**Adjustment of pressure to set the maximum zone-centre phonon frequency without LO shift of ZrGeO4 (I4_1/a)**

This section finds, by rigid-ion Morse calculations in LAMMPS, the pressure at which the maximum zone-centre phonon frequency without LO shift of ZrGeO4 (I4_1/a) comes within 3.00 cm⁻¹ of 963.97 cm⁻¹. Calculations are available only at 0, 5, 10 and 15 GPa.

At 5 GPa, the calculation yields 924.57 cm⁻¹. Below target, direction unknown. A second run at 0 GPa gives 903.82 cm⁻¹. A straight line through the last two results puts the target near 14.5 GPa. At 15 GPa, the nearest setting available, the value is 962.11 cm⁻¹. This satisfies the tolerance for the target value 963.97 cm⁻¹, and the search ends after three runs.